The task was to find the biaxial strain in the (0001) plane at which the in-plane stress of Al2PN (R3m) reached 2.90 GPa, within 0.50 GPa. This was determined with TPSS calculations in VASP. The calculations could be set up at -2.4, -1.2, +1.2 and +2.4 % and at no other settings.

At -2.4 %, the initial run yielded -5.49 GPa. The last result was too low. The next setting, -1.2 %, was chosen on the side indicated by the fact that more stretching needs more tensile stress. It gave -2.63 GPa. By linear estimate from the two latest runs, the target lay near +1.1 %. The next run used +1.2 % and gave 2.76 GPa. This satisfied the target value, 2.90 GPa, within the tolerance. The search was stopped after three runs.